MgZn2TeSe2 (Cmc2_1): finding the share of Zn replaced by Cd that gives the wanted lattice parameter a

At what share of Zn replaced by Cd does the lattice parameter a of MgZn2TeSe2 (Cmc2_1) reach 4.3765 Å, within 0.0100 Å? We answer this with PBEsol calculations in VASP 6.6.1. Only a fixed set of settings can be run: 0, 25, 50, 75 and 100 %.

The first try is at 0 %, and it gives 4.1591 Å.

The first run sat at one end of the settings, and the value was too low. There is nowhere to go but the other way. So the next run uses 25 %, which gives 4.1976 Å.

Good direction, but we need more. At 50 % the result is 4.2736 Å.

A straight line through the last two points meets the target at roughly 84 %. So we try 75 % next. The result is 4.3242 Å.

The value moved toward the target, but not all the way. The next setting is 100 %, further on. There we get 4.3790 Å.

That falls within the tolerance. We are done after five runs.